Among 14 films that contain phosphorus, one is sought whose electron affinity equals 4.486 eV to within 0.080 eV. Calculations with WC in SIESTA are made for a single candidate at a time. The geometries used here are not relaxed with the same method as the properties. They come from an earlier relaxation with PBEsol.

Earlier calculations give the following values of band gap for the candidates.

\begin{tabular}{lrrr}
\hline
candidate & crystal structure & film & band gap (eV) \\
\hline
AlGa2P2N(11-20) & P3m1 & 5.5 Å & 0.5 \\
Al5As3P2(100) & I-4m2 & 4.0 Å & 2.0 \\
InBSbP(11-20) & P3m1 & 3.9 Å & 0.9 \\
AlGa4AsP4(11-20) & R3m & 7.8 Å & 1.1 \\
Al4GaAs2P3(11-20) & R3m & 5.9 Å & 0.3 \\
In3SbAsP(010) & Cm & 6.5 Å & 0.4 \\
AlGaPN(11-20) & P3m1 & 3.5 Å & 2.5 \\
Al2SbP(11-20) & P3m1 & 6.1 Å & 0.5 \\
GaPO4(100) & I-4 & 4.9 Å & 3.1 \\
CdSnP2(11-20) & P3m1 & 8.3 Å & 0.7 \\
Li3AgPCl(11-20) & R3m & 7.1 Å & 1.8 \\
Ga5As4P(11-20) & R3m & 6.0 Å & 0.2 \\
In2AsP(110) & – & 9 Å, P at the surface & 1.0 \\
In2PN(110) & Pmc2\_1 & 6.6 Å & 1.1 \\
\hline
\end{tabular}

Previous results show a tendency, within films that contain phosphorus, for a larger band gap to go with a smaller electron affinity. This informs the order in which candidates are examined.

The first candidate is Li3AgPCl(11-20), whose electron affinity comes out at 2.433 eV.

The value falls short of the target, so the next candidate should have a smaller band gap. Ga5As4P(11-20), at 0.2 eV, gives 4.792 eV.

Linear estimate from the last two results: band gap about 0.4 eV. Closest remaining candidate: In3SbAsP(010), at 0.4 eV. Result: 4.452 eV.

This meets the target of 4.486 eV to within tolerance, and the search among the crystals ends.